Calculations with PBE+D3(BJ), run in GPAW 26.7.0, are used to find the biaxial strain in the (0001) plane at which ZrTiSe2S2 (P3m1) has a volume per atom of 20.195 Å³ to within 0.070 Å³. No settings other than -4.5, -3, -1.5 and 0 % are available for calculation.

The first run, at 0 %, gives 21.105 Å³.

Current value: too high. As stretching a crystal usually gives it more volume, the search turns to -1.5 %, which returns 20.669 Å³.

From the last two runs, a linear estimate places the target at roughly -3.1 %. The run at -3 %, the nearest setting, yields 20.173 Å³.

That is close enough to 20.195 Å³, and the search finishes here.